I ask which of 13 crystals of four elements has a band gap of 2.263 eV, within 0.200 eV, and calculate the band gap for one candidate at a time with HSE06@PBE in GPAW. The structures used here had been relaxed beforehand with LDA, not with the method of the calculations themselves.

I list the candidates with their mean atomic mass, which is known in advance.

| candidate | mean atomic mass (u) |
|---|---|
| LaYTa2O8 (P2) | 59.8 |
| Zn4Si3GeAs8 (P-4) | 63.6 |
| LaYAl2O6 (R32) | 37.8 |
| SrZr2PbO6 (Pmm2) | 57.3 |
| CsKH2F4 (I422) | 31.3 |
| MgSnSeS (R3m) | 63.5 |
| Ca2HfSnO6 (P2_1/c) | 47.3 |
| SiGeSn2O8 (C2/m) | 38.8 |
| Sr2TaBiO6 (I4/m) | 66.1 |
| Al2In2SbAs3 (Pm) | 78.8 |
| Ge3TeSeS (P3m1) | 76.1 |
| TaAlSn2O6 (P4/mmm) | 54.1 |
| Al4Cd2Se5S3 (Cm) | 58.8 |

The choice is guided by a trend seen earlier for crystals of four elements. Where the mean atomic mass is higher, the band gap is mostly smaller. The first candidate is Ge3TeSeS, and its band gap comes out as 0.367 eV. Too low. I therefore pick Zn4Si3GeAs8, whose mean atomic mass is lower at 63.6 u, and obtain 1.494 eV. A straight line through the last two results puts the target at a mean atomic mass of about 55.1 u. Of the candidates left, TaAlSn2O6 comes nearest with 54.1 u, and it gives 2.221 eV. So this is the crystal the search was meant to find.